# Target longitudinal speed of sound in crystals that contain magnesium

The task is to identify which of 14 crystals that contain magnesium has a longitudinal speed of sound within 0.100 km/s of 7.580 km/s, calculating the longitudinal speed of sound with MACE-MPA-0 in MACE for one candidate at a time.

Already available is the mean atomic mass of every candidate, as shown below.

```json
[
  {"candidate": "MgZn2CdO4 (R3m)", "mean atomic mass (u)": 41.43},
  {"candidate": "MgGaInO4 (Imma)", "mean atomic mass (u)": 38.98},
  {"candidate": "Mg5Al3 (Amm2)", "mean atomic mass (u)": 25.31},
  {"candidate": "MgAs2O6 (C2/m)", "mean atomic mass (u)": 30.02},
  {"candidate": "Mg2MnS3 (I-4m2)", "mean atomic mass (u)": 33.29},
  {"candidate": "Mg2SiSnP4 (C2)", "mean atomic mass (u)": 39.91},
  {"candidate": "MgCdSeS (Pmm2)", "mean atomic mass (u)": 61.94},
  {"candidate": "MgGe2O5 (P-1)", "mean atomic mass (u)": 31.20},
  {"candidate": "CaMgPt3O8 (R3m)", "mean atomic mass (u)": 59.82},
  {"candidate": "MgHgO2 (P3m1)", "mean atomic mass (u)": 64.22},
  {"candidate": "MgSiO3 (R32)", "mean atomic mass (u)": 20.08},
  {"candidate": "MgZnGe2O6 (Cm)", "mean atomic mass (u)": 33.09},
  {"candidate": "Mg6ScAl2GaO12 (Pm)", "mean atomic mass (u)": 23.02},
  {"candidate": "Mg5Te4S (R3m)", "mean atomic mass (u)": 66.40}
]
```

Earlier results for crystals that contain magnesium show that those with a higher mean atomic mass mostly have a lower longitudinal speed of sound. This guides the choice of candidates.

Candidate 1, MgZnGe2O6, yields 6.249 km/s.

Since the value is below the target, the next candidate has a lower mean atomic mass: MgSiO3 at 20.08 u, giving 9.836 km/s.

A straight line through the last two results puts the target at a mean atomic mass of about 28.26 u. Of the remaining crystals, MgAs2O6 comes nearest (30.02 u) and gives 5.121 km/s.

A linear estimate from the last two results points to a mean atomic mass near 24.84 u. The closest remaining candidate is Mg5Al3, at 25.31 u, with 5.920 km/s.

That is too low, so a crystal with a lower mean atomic mass comes next: Mg6ScAl2GaO12, with a mean atomic mass of 23.02 u. It gives 7.612 km/s.

This value matches the target of 7.580 km/s within the tolerance, so the search ends with this crystal.